This part asks at which biaxial strain in the plane normal to [001] the volume per atom of CsBr (CsCl type) comes to 40.7 Å³, with a tolerance of 0.1 Å³. To answer this, calculations were run with PBEsol in the unnamed plane-wave code. Calculations can only be carried out at the following settings: 0, +2.07, +3.08 and +4.18 %.

Starting at +2.07 %, the calculated value is 39.4 Å³. Because stretching a crystal usually gives it more volume, and the value at this point is too low, it makes sense to move to +4.18 %. This run gave 40.7 Å³. This result is close enough to the target of 40.7 Å³, and the search stops after two runs.